I looked for a crystal among 14 crystals that contain sulfur with a minimum direct gap of 1.90 eV, give or take 0.10 eV. Each candidate was calculated in turn with mBJ in VASP 6.6.1. I used structures that had already been relaxed with r2SCAN. The table below lists the mean atomic mass of each candidate, which was already known.

```
candidate  structure  mean atomic mass (u)
GaAsS4           I-4                 45.48
Sn2TeS3           C2                 76.87
CdS         wurtzite                 72.23
InCdSbS          R3m                 95.26
Cd5Se4S          R3m                 91.00
Cd6SeS5         P3m1                 76.14
Au2S3           Fdd2                 98.02
Zn3HgS4         P3m1                 65.62
ZnAu2SnS4      I-42m                 88.28
SnPb4S5         Immm                110.78
Zn3CdSeS3        R3m                 60.46
TiSn3S8         R-3m                 55.04
Zn7SeS6         Imm2                 52.07
NaCuH2S2        Pccm                 25.45
```

The choice follows a trend seen earlier among crystals that contain sulfur, where a higher mean atomic mass mostly goes with a smaller minimum direct gap.

I began with CdS and got 2.69 eV. To bring the value down I chose Cd5Se4S, with a higher mean atomic mass (91.00 u). It gives 1.95 eV. That matches the target of 1.90 eV within the tolerance, so this crystal is the one, found after two runs.